We want to find the biaxial strain in the (001) plane at which Zr3HfO8 (Pmm2) has a mean nearest-neighbour distance of 2.070 Å, give or take 0.001 Å. To find it, we run PBEsol calculations in VASP 6.6.1. The available settings are limited to -3, -2, -1 and 0 %.

Our first try is at −3 %, which gives 2.041 Å. Our current value is too low, and stretching a crystal usually moves its atoms apart. The search therefore moves to −1 %, which gives 2.061 Å.

A straight line through the last two runs reaches the target at about −0.1 %. The nearest setting available is 0 %, which gives 2.070 Å. That is within the tolerance, so the search ends here.